**Search over pressure for a target lattice parameter a of TiMoTe2Se2 (Pm)**

For TiMoTe2Se2 (Pm), the pressure is varied until the lattice parameter a comes to 5.940 Å, within 0.002 Å. The calculations use PBE+D3(BJ) in GPAW 26.7.0. No settings other than 0, 0.5, 1 and 1.5 GPa can be run.

Run 1, at 1 GPa: 5.951 Å. The search moves to 1.5 GPa, because the value is too high and pressure usually shortens the lattice parameters. At 1.5 GPa the result is 5.939 Å. This is within the tolerance, and the search ends after two runs.